At which strain along [110] under uniaxial stress does the minimum direct gap of Si4GeC5 (I-4) reach 2.728 eV, give or take 0.020 eV? Calculations with mBJ in VASP 6.6.1 can answer that. The structures themselves were not relaxed in these calculations. That step had been done earlier with PBEsol. Only -3, -2, -1 and 0 % are available as settings for the runs.

A first calculation at 0 % yields 2.993 eV. The opening run sat at one end of the range of settings, and its value was too high. With only one direction left to explore, we move to −1 %, which produces 2.864 eV. On a straight line through the last two points, the target sits at about −2.1 %. The closest setting available is −2 %, with a result of 2.731 eV. This meets the target of 2.728 eV within the tolerance, so no further runs are needed. In all, the search took three runs.